**Strain along [010] under uniaxial stress and the volume per atom of Ag3Sn (Pmmn)**

The aim is to find the strain along [010] under uniaxial stress at which the volume per atom of Ag3Sn (Pmmn) reaches 18.737 Å³, within 0.008 Å³. Calculations with r2SCAN in the unnamed plane-wave code are used to answer this. Because the runs were restricted to -1.5, -0.75, 0, +0.75 and +1.5 %, intermediate settings are not considered here.

Starting at 0 %, the calculation returns 18.827 Å³.

As the result is too high and stretching a crystal usually gives it more volume, the search moves to -1.5 %. That run gives 18.740 Å³. This lies within the tolerance, and the search ends.